## Setting the volume per atom of Si5GeN8 (Pm) by adjusting the biaxial strain in the (001) plane

We look for the biaxial strain in the (001) plane that brings the volume per atom of Si5GeN8 (Pm) to 11.36 Å³, allowing a deviation of 0.02 Å³. Each run uses GFN1-xTB in tblite 0.8.0. We are restricted to runs at -1.5, -0.75, 0, +0.75 and +1.5 %.

The search begins with a run at 0 %, which gives 11.56 Å³.

It is known that stretching a crystal usually gives it more volume. Since the value so far is too high, this points the search toward -0.75 %, and that setting gives 11.46 Å³.

The linear estimate from the last two runs is about -1.50 %. The closest setting we can use is -1.5 %, and there the result is 11.36 Å³.

This meets the target of 11.36 Å³ within the tolerance, and the search ends.